Selecting from crystals that contain lead by effective electron mass

This section searches 12 crystals that contain lead for one with an effective electron mass of 0.27 mₑ, within 0.02 mₑ, calculating one candidate at a time with PBE+D3(BJ) in GPAW. For each candidate, earlier calculations provide the band gap:

```
candidate   structure  band gap (eV)
ZrGePb2O6        Pmm2          2.112
CdPbTeSe         Pmm2          0.486
CdPbO2         P2_1/m          0.881
Mg2SnPbO4        I4mm          1.376
CdPbI4           P3m1          1.905
TiPb9O11           P4          1.689
Mg2PbI3Br3         Pm          2.349
ZnPb2I6          P3m1          1.415
MgSn2PbO4        I4mm          1.695
MgPb3I8          P2/m          2.392
SiPbCS            R3m          0.490
SrPbF4         P4/nmm          4.156
```

For crystals that contain lead, earlier results point to a trend: a larger band gap mostly comes with a larger effective electron mass. The choice of candidates follows it. A first calculation, for CdPbI4, yields an effective electron mass of 0.51 mₑ. With the value above the target, SiPbCS is tried next for its smaller band gap of 0.490 eV. The result is 0.26 mₑ. This is the crystal that was looked for, and the search ends here.